The pressure at which the mean nearest-neighbour distance of TiNiSi (Pnma) reaches 2.3704 Å, within 0.0020 Å, is sought by calculations with PBE in VASP 6.6.1. No settings other than 0, 3, 6 and 9 GPa were considered in the runs.

A first run at 6 GPa gives 2.3755 Å. The result is too high, and pressure usually brings the atoms closer together. The next setting is therefore 9 GPa, for which 2.3641 Å is obtained. The results for the neighbouring settings 6 GPa and 9 GPa bracket the target of 2.3704 Å, and no setting in between is available. Neither is within the tolerance. 6 GPa is closest, with 2.3755 Å. By linear interpolation the target corresponds to about 7.3 GPa.